This search looks for the thickness of a hydrogen-capped film with (11-20) faces that gives SiGe (P-3m1) a minimum direct gap of 3.0 eV, with a tolerance of 0.1 eV. All runs use PBE in CP2K. The available settings are limited to 4, 5.9, 7.9 and 9.9 Å.

The search starts at 7.9 Å, which gives 1.7 eV.

Since the value is too low and its trend unknown, the next run goes to 4 Å and gives 3.0 eV.

This meets the target of 3.0 eV within the tolerance, and the search stops after two runs.